Target: a density of states near the Fermi level of 0.16 states/eV per atom, within 0.03 states/eV per atom, among 10 crystals of two elements. Calculations are rSCAN in GPAW, one candidate per run. The structures are not relaxed at this level. I took them from an r2SCAN relaxation done beforehand.

I list the known mean atomic mass of every candidate here:

```
candidate             mean atomic mass (u)
Pt3Ru (Cu3Au type)                  171.58
IrRu5 (R32)                         116.26
TaW (Cmmm)                          182.39
Zn2Ge (antifluorite)                 67.80
Zr3C2 (P6_3/mmc)                     59.54
Be2Ge (antifluorite)                 30.22
SiC (WC type)                        20.05
NbB2 (P6/mmm)                        38.18
CuSn (R-3m)                          91.13
Pd3Se2 (R32)                         95.44
```

From what I have seen before for crystals of two elements, the mean atomic mass and the density of states near the Fermi level tend to rise together. I pick candidates on that basis.

For CuSn, the first candidate, the result is 0.35 states/eV per atom.

That is too high, so next is a crystal with a lower mean atomic mass: Zn2Ge, at 67.80 u. It gives 0.18 states/eV per atom.

That matches 0.16 states/eV per atom within tolerance, so I have my crystal.